The question is at which biaxial strain in the (001) plane the band gap of SnPbO2 (P4mm) reaches 1.367 eV, to within 0.030 eV. Calculations with GPAW at the HSE06@PBE level are used to answer it. Before these calculations, the structures were relaxed using rev-vdW-DF2. Calculations are, however, available only at 0, +1.2, +2.4 and +3.6 %, so the answer must be drawn from these settings alone.

We begin at 0 %, which gives 1.230 eV.

At the extreme setting tried first, the value came out too low. This leaves only the settings on one side of it, and of these +2.4 % is the next to be tried, yielding 1.526 eV.

A straight line through the last two runs reaches the target at about +1.1 %. The nearest available setting is +1.2 %, which gives 1.381 eV.

With the target met to within the tolerance, nothing further is required.

For reference, every run is gathered in the following table, arranged in the order in which it was made.

| strain (%) | band gap (eV) |
|---|---|
| 0 | 1.230 |
| 2.4 | 1.526 |
| 1.2 | 1.381 |